Calculations with PBE in VASP are used to find out at which biaxial strain in the (11-20) plane the minimum optical phonon frequency of B2PN (P3m1) equals 278.3 cm⁻¹, to within 0.6 cm⁻¹. Calculations are possible at -1, 0, +1 and +2 %. Settings in between these values are not covered.

The starting point is 0 %, and the result there is 274.9 cm⁻¹.
The result lies below the target. With only one run, the direction is not yet known, so the next run is placed at +2 %. It gives 281.5 cm⁻¹.
From the last two runs, a linear estimate puts the target at about +1.0 %. The run is made at +1 %, the nearest available setting, and gives 278.6 cm⁻¹.
That is close enough to the target of 278.3 cm⁻¹, and the search stops after three runs.